Matching the minimum direct gap of GeSnO2 (single layer) to a target by changing the strain along a shortest lattice vector under uniaxial stress

The aim is to find the strain along a shortest lattice vector under uniaxial stress at which GeSnO2 (single layer) has a minimum direct gap of 3.11 eV, to within 0.01 eV. Calculations use PBE in GPAW 26.7.0. The available settings are -1.2, 0, +1.2 and +2.4 %. No other settings can be run.

First run: 0 %, giving 3.17 eV.

The value is too high, and the direction is not yet known. A run at -1.2 % gives 3.23 eV.

Drawing a straight line through the last two results gives about +1.2 %. At +1.2 %, the nearest setting, the result is 3.14 eV.

A linear estimate from the last two runs puts the target near +2.0 %. We run at +2.4 %, the closest setting, and get 3.11 eV.

This lies within the tolerance. The search stops here, after four runs.